This search targets a maximum zone-centre phonon frequency without LO shift of 417.3 cm⁻¹ (within 30.0 cm⁻¹) among 13 crystals that contain tin. I calculate candidates one by one with SevenNet-0 in SevenNet. For each candidate, earlier calculations provide the mean nearest-neighbour distance, which I list below.

\begin{tabular}{lrr}
\hline
candidate & structure & mean nearest-neighbour distance (Å) \\
\hline
Cu3Ag3Au2Sn4 & P2/m & 2.76 \\
ZrHf2SnO8 & P-42m & 2.06 \\
TiSnPb2O6 & P4mm & 2.06 \\
CdSnS2 & P4/mmm & 2.83 \\
Sc2Sn2O7 & C2/m & 1.99 \\
Ni2AuSn3 & P6\_3/mmc & 2.60 \\
KLaSn2O6 & I-42m & 2.19 \\
Sn6SeS5 & P2/m & 2.85 \\
Si3GeSn6 & Cm & 2.59 \\
ZnHgSn2O6 & R3 & 2.09 \\
GeSn2Pb & Pmm2 & 2.78 \\
Ge3SnSe4 & Cmmm & 2.86 \\
ZnCdSnO4 & Pmma & 2.06 \\
\hline
\end{tabular}

I guide the selection by a trend seen in earlier results for crystals that contain tin: a larger mean nearest-neighbour distance mostly comes with a lower maximum zone-centre phonon frequency without LO shift. I start with CdSnS2, whose maximum zone-centre phonon frequency without LO shift comes out as 113.3 cm⁻¹. The value lies below the target, so I select Si3GeSn6, with a smaller mean nearest-neighbour distance of 2.59 Å. I find 403.0 cm⁻¹. I therefore take this crystal as the one I was looking for, since its result meets the target within the tolerance. In total I made two runs.